**Setting the volume per atom of SiGe4Sn (P3m1) by varying the biaxial strain in the (11-20) plane**

The task is to find the biaxial strain in the (11-20) plane that brings the volume per atom of SiGe4Sn (P3m1) to 24.63 Å³, within 0.04 Å³. Each run is a calculation with PBE in VASP. The choice of setting is limited. A run can be made at -2.25, -1.5, -0.75 and 0 % only.

The search starts at 0 %, which gives 25.18 Å³. So far the result is too high. It is known that stretching a crystal usually gives it more volume. The search therefore moves to -1.5 %. The value there is 24.64 Å³. This lies within the tolerance of the target, so the search ends.